Target mean nearest-neighbour distance for Mo4SiGe7 (Pm): search over the biaxial strain in the (001) plane

This page records a search for the biaxial strain in the (001) plane that gives Mo4SiGe7 (Pm) a mean nearest-neighbour distance of 2.567 Å, within 0.002 Å. All runs were made with PBEsol in VASP. Only the settings 0, +1.5, +3 and +4.5 % can be used for the runs.

A starting run at +3 % yields 2.594 Å. It is known that stretching a crystal usually moves its atoms apart. With the current value too high, the search was therefore moved to +1.5 %, which gave 2.582 Å. A straight line through the last two runs reaches the target at about −0.4 %. The nearest available setting, 0 %, gives 2.567 Å. This result is accepted, as it falls within the tolerance of the target. The search required three runs.